Which strain along [100] under uniaxial stress gives Ti3SeS2 (Cm) the wanted density

Question: at which strain along [100] under uniaxial stress does the density of Ti3SeS2 (Cm) reach 5.25 g/cm³, within 0.01 g/cm³? Calculations with PBEsol in the unnamed plane-wave code answer it. Runs are available only at -1.6, -0.8, 0, +0.8 and +1.6 %.

First run: 0 %, giving 5.28 g/cm³.

The value is too high, and stretching a crystal usually lowers its density. So +0.8 % comes next. It gives 5.25 g/cm³.

That is close enough to 5.25 g/cm³. Search done after two runs.